## Search among crystals of space group P3m1 for a specified maximum zone-centre phonon frequency without LO shift

Calculations with PET-OMAD-S in UPET were performed for one candidate at a time, in order to identify among 14 crystals of space group P3m1 one whose maximum zone-centre phonon frequency without LO shift is 678.7 cm⁻¹, within 20.0 cm⁻¹. The candidates are listed below together with their bulk modulus, as determined in earlier calculations.

```
candidate    bulk modulus (GPa)
Ta2WMoN4                    338
TaNb3Si2C6                  202
Zn3HgTe4                     46
Ga3In2AuBi6                  39
Ga2InBi3                     38
Si5Ge4Sn3                    63
InCuAu2Sn                    91
AlGa2In3N6                  152
HfV2SiC4                    180
ScIn2N3                     135
Al3AsPN                      91
WGeC2                       201
Zn2HgS3                      68
ZnCd2SeS2                    60
```

Among crystals of space group P3m1, a higher bulk modulus has been found in earlier results to go mostly with a higher maximum zone-centre phonon frequency without LO shift, and the choice of candidates was guided accordingly.

The search was begun with Ga3In2AuBi6, for which 171.7 cm⁻¹ was obtained. A crystal with a higher bulk modulus was needed after this low value, and WGeC2, at 201 GPa, was calculated, giving 674.8 cm⁻¹. This crystal was therefore identified as the one sought, after two runs.